Calculations with PBEsol in VASP are used to establish the strain along [001] under uniaxial stress that gives Ba2ZrSnO6 (P4/mmm) a minimum direct gap of 2.27 eV, to within 0.03 eV. No settings other than -1.5, 0, +1.5 and +3 % are available for runs.

The first run, at 0 %, gives 2.62 eV. The value is above the target, and the direction of change is not yet known, so −1.5 % is tried next. It gives 2.79 eV. On a straight line through the last two results the target lies near +3.1 %. This is approximated by +3 %, which gives 2.29 eV. The result agrees with the target, 2.27 eV, to within the tolerance. The search is therefore stopped.